To find the biaxial strain in the (0001) plane that gives Ge (P6_3/mmc) a mean nearest-neighbour distance of 2.40 Å (within 0.01 Å), we ran a series of Tersoff calculations in LAMMPS. Only the settings -4.5, -3, -1.5 and 0 % can be used here, so any value in between has to be judged from these runs.

The first run, at 0 %, gives 2.45 Å. The current value is too high, and stretching a crystal usually moves its atoms apart. This points to −3 % as the next setting. The run gives 2.40 Å. That result is close enough to the target, and the search ends.